A screen of crystals of four elements by band gap

We look for a crystal with a band gap of 2.103 eV, allowing 0.100 eV, among 14 crystals of four elements. One candidate at a time is calculated with EV93 in VASP 6.6.1. Before these calculations, the structures had been relaxed with another method, HSE06.

The mean atomic mass of each candidate is already known and is listed in the table below.

```
candidate   structure  mean atomic mass (u)
Y2CdSiO6          R-3                 41.43
AlGaAg2S4         I-4                 55.09
ZnAl4As4S         R3m                 50.51
Zn4CdTeSe4       Imm2                 81.74
ZnIn4As4S         R3m                 85.64
AlGaAg2S4      P222_1                 55.09
In2CdSiO6         R-3                 46.61
Al2CuAgTe4         P1                 91.97
ZnGa4As4S         R3m                 67.60
Ca2SiGeO6       Fm-3m                 27.69
Mg2InCuS4       I-42m                 44.40
Sc4ZnAs4S         R3m                 57.70
Lu2CdSiO6         R-3                 58.64
La2CdSiO6         R-3                 51.43
```

To choose among the candidates, we use what earlier results for crystals of four elements show: a higher mean atomic mass mostly comes with a smaller band gap.

First calculated is La2CdSiO6, and the result is 4.064 eV. Because this is too high, we try Zn4CdTeSe4, which has a higher mean atomic mass (81.74 u), and obtain 1.258 eV. Joining the last two results by a straight line, the target falls at a mean atomic mass of roughly 72.61 u. Among those left, ZnGa4As4S with 67.60 u is nearest, and its result is 1.073 eV. The rule of thumb fails for ZnGa4As4S, whose result lies further from the target. Something besides the mean atomic mass plays a part, and the search continues. Since the result lies below the target, we turn to a crystal with a lower mean atomic mass. This is AlGaAg2S4 (I-4), at 55.09 u, and it gives 2.149 eV. The search ends with this crystal, after four runs.